Finding a crystal with a chosen effective electron mass among crystals that contain indium

Aim: a crystal among 11 crystals that contain indium with an effective electron mass of 0.55 mₑ, within 0.02 mₑ. Method: PBE+D3(BJ) in VASP, one candidate at a time.

From earlier calculations I already have the band gap for every candidate:

| candidate | structure | band gap (eV) |
|---|---|---|
| InAuBr4 | C2/m | 0.487 |
| Ga6In2Te3Se5 | P3m1 | 0.326 |
| AlGa4In3Se8 | P3m1 | 0.621 |
| Al2GaIn9Se12 | P31m | 0.578 |
| LiInBr4 | Cmmm | 1.508 |
| InBiSe3 | P2_1/m | 0.385 |
| InB6N7 | Fmm2 | 2.946 |
| Ga3InSe4 | P1 | 0.654 |
| In2SeS | P-3m1 | 0.564 |
| InH4NF4 | I4/mcm | 4.056 |
| GaInS2 | Pm | 1.047 |

Guide for the search: among crystals that contain indium, earlier results show that a larger band gap mostly comes with a larger effective electron mass. My first calculation is for AlGa4In3Se8. It gives 0.10 mₑ. The last value is too low. I continue with InB6N7, whose band gap of 2.946 eV is larger, and get 0.53 mₑ. This crystal is the one I was looking for, so the search ends here.